Here we search 13 crystals that contain hafnium for an effective hole mass of 2.13 mₑ, allowing 0.06 mₑ either way. Every calculation is an LDA run in SIESTA 5.4.2, made for one candidate before moving on. From earlier calculations, the band gap of each candidate is already known, as listed below.

| candidate | structure | band gap (eV) |
|---|---|---|
| HfSnO4 | Cmmm | 2.1 |
| HfSiC2 | Cm | 0.6 |
| HfTi2Pb3O9 | Cmmm | 2.0 |
| HfTiPb2O6 | P4/mmm | 1.6 |
| HfSiO4 | Cmmm | 1.7 |
| HfPtSi | half-Heusler | 1.4 |
| HfSiC2 | P3m1 | 0.8 |
| HfS3 | P2_1/m | 0.8 |
| HfSnO3 | R-3 | 2.0 |
| HfPtS4 | P2/m | 0.5 |
| Hf2ZnGeO6 | R3 | 2.3 |
| ZrHfCd2O6 | R3 | 2.6 |
| HfSi2GeO8 | P-1 | 2.6 |

Previous results for crystals that contain hafnium suggest that a larger band gap generally accompanies a larger effective hole mass. The choice of candidate is guided by this. Take HfSnO3 first. Its calculated effective hole mass is 0.57 mₑ. Too low, so a larger band gap is wanted. We take ZrHfCd2O6 (2.6 eV), which yields 2.13 mₑ. That matches the target of 2.13 mₑ, so this crystal is the one sought.